Which of the 15 crystals that contain germanium has a minimum direct gap within 0.10 eV of 0.58 eV? I calculated the candidates in turn with optB88-vdW, using SIESTA 5.4.2.

Listed here is the mean nearest-neighbour distance of each candidate, as obtained in earlier calculations.

| candidate | structure | mean nearest-neighbour distance (Å) |
|---|---|---|
| GeBi2Te4 | R-3m | 3.09 |
| Ge3SnS4 | Pm | 2.53 |
| GeSb4Te7 | P-3m1 | 3.07 |
| GeBiSbS4 | Cm | 2.69 |
| Si3Ge3N8 | Pm | 1.79 |
| Mg2SiGeN4 | I-4 | 1.88 |
| GeSiC2 | R3m | 1.93 |
| Hf3GeO8 | Cm | 1.96 |
| GeTe | wurtzite | 2.83 |
| GeSnS2 | Cmc2_1 | 2.54 |
| SiGe | Imm2 | 2.43 |
| Sc2Ge2S5 | P-3m1 | 2.63 |
| Mg2ZrGeN4 | Cm | 1.95 |
| CdGeP2 | I-42d | 2.44 |
| Cd2SiGeN4 | I-4 | 1.92 |

Earlier results for crystals that contain germanium show that those with a larger mean nearest-neighbour distance mostly have a smaller minimum direct gap, and this is used to guide the choice of candidates.

The first candidate is GeSiC2, with a calculated minimum direct gap of 2.89 eV. The value is too high. Moving to a larger mean nearest-neighbour distance, the next candidate was GeTe, with 2.83 Å, and it gave 1.33 eV. Since the result is above the target, I chose a crystal with a larger mean nearest-neighbour distance, namely GeBi2Te4 (3.09 Å), which gave 0.64 eV. That matches the target of 0.58 eV, so this crystal is the one looked for.